**Adjusting the biaxial strain in the (10-10) plane to set the volume per atom of InP (wurtzite)**

For InP (wurtzite), the goal is a volume per atom of 26.47 Å³ within 0.03 Å³, and GFN1-xTB calculations in tblite are used to find the biaxial strain in the (10-10) plane that achieves it. Only the settings -2.4, -1.6, -0.8 and 0 % were available for the calculations, and any answer must be drawn from them.

We begin at 0 %, which yields 26.71 Å³. The value so far was too high. Because stretching a crystal usually gives it more volume, the next run used -0.8 %, which gave 26.48 Å³. That is close enough to the target of 26.47 Å³, and the search is complete after two runs.